The target is a mean nearest-neighbour distance of 2.957 Å for SnPbSeS (R3m), within 0.005 Å. To find the shear strain between [1-100] and [0001] that gives it, runs with PBE in VASP were made. Calculations can only be run at 0, +2.25, +4.5 and +6.75 %.

Starting at +2.25 %, the calculation yields 2.908 Å.

The result falls short of the target. To find which way to move, a second run is made at 0 %, with 2.957 Å.

The target of 2.957 Å is met within the tolerance, and no further runs are needed.